At what strain along [001] under uniaxial stress does Ba2GeO4 (I4/mmm) reach a volume per atom of 14.91 Å³, within 0.01 Å³? I worked it out with HSE06 calculations in the unnamed code. Runs are only possible at -1, 0, +1 and +2 %, so I'll stick to those.

At +1 % the first calculation gives 14.84 Å³.

So far the value is too low. We know that stretching a crystal usually gives it more volume, so the next setting I tried was +2 %. It gave 14.92 Å³.

That falls inside the tolerance, and the search took two runs in total.